## Search over biaxial strain in the (010) plane for a chosen density in In3Sn (Cmmm)

The question is which biaxial strain in the (010) plane gives In3Sn (Cmmm) a density of 7.02 g/cm³, within 0.01 g/cm³. It is answered by calculations with PBE, carried out in the unnamed code. Calculations are available only at the following settings: -1.5, -0.75, 0, +0.75 and +1.5 %.

Starting at 0 %, the result is 6.96 g/cm³. It is known that stretching a crystal usually lowers its density. With the current value too low, the next run therefore uses -0.75 % and returns 7.02 g/cm³. That is close enough to 7.02 g/cm³, and no further runs are made. In total two runs were needed.